Suppose we need a crystal with a band gap of 1.488 eV, within 0.090 eV, and we have 10 crystals of space group P-43m to choose from. The band gap is calculated with r2SCAN+D3(BJ) in GPAW, one candidate at a time. For these calculations we started from crystal structures that had been relaxed with PBE. The table below gives the mean atomic mass of each candidate, a value we already know before the search begins.

```json
[
  {"candidate": "ZnCd3S4", "mean atomic mass (u)": 66},
  {"candidate": "ZnCd3Te4", "mean atomic mass (u)": 114},
  {"candidate": "Zn3CdSe4", "mean atomic mass (u)": 78},
  {"candidate": "K4SeS4", "mean atomic mass (u)": 40},
  {"candidate": "K4SnS4", "mean atomic mass (u)": 45},
  {"candidate": "In4Sb3P", "mean atomic mass (u)": 107},
  {"candidate": "Mg3CdSe4", "mean atomic mass (u)": 63},
  {"candidate": "ZnCd3Se4", "mean atomic mass (u)": 90},
  {"candidate": "Ga3AlN4", "mean atomic mass (u)": 37},
  {"candidate": "ZnCd3O4", "mean atomic mass (u)": 58}
]
```

A helpful pattern comes from earlier results for crystals of space group P-43m: when the mean atomic mass is higher, the band gap is mostly smaller. We use this to decide where to look. The first candidate is ZnCd3Se4, and the calculation gives a band gap of 1.067 eV. Since the result is too low, the next candidate should have a lower mean atomic mass. Zn3CdSe4, at 78 u, gives 1.437 eV. That is close enough to 1.488 eV, which makes this crystal the one we wanted. We needed two runs to find it.